Problem: at which strain along [1-100] under uniaxial stress does the volume per atom of W2Se3S (P3m1) reach 19.76 Å³, within 0.01 Å³? We answer this with r2SCAN+D3(BJ) calculations in VASP 6.6.1. Calculations are available only at the following settings: -0.75, 0, +0.75 and +1.5 %.

Starting at +1.5 %, the calculation yields 20.05 Å³.

The value so far is too high. Because stretching a crystal usually gives it more volume, the next setting should lie on the side this indicates, so we try +0.75 %. It gives 19.95 Å³.

Drawing a straight line through the last two points gives an estimate of about -0.67 %. We run the nearest setting, -0.75 %, and get 19.76 Å³.

We have reached the target of 19.76 Å³ within the tolerance, so we stop.